For Ga4GeSb2Te (I-42m), we search for the share of Ga replaced by Al that gives a maximum zone-centre vibration frequency of 360.5 cm⁻¹ within 0.8 cm⁻¹. The calculations use HSE06 in the unnamed plane-wave code. Calculations are possible at 0, 25, 50, 75 and 100 % and at no intermediate or further settings.

The first run, at 50 %, gives 358.0 cm⁻¹. This lies below the target, and a single run does not show which way to go, so we make a second run at 100 %, which gives 363.1 cm⁻¹. The last two runs, joined by a straight line, point to about 75 %. At 75 %, the nearest available setting, the result is 361.0 cm⁻¹. With this value inside the tolerance, no further run is needed.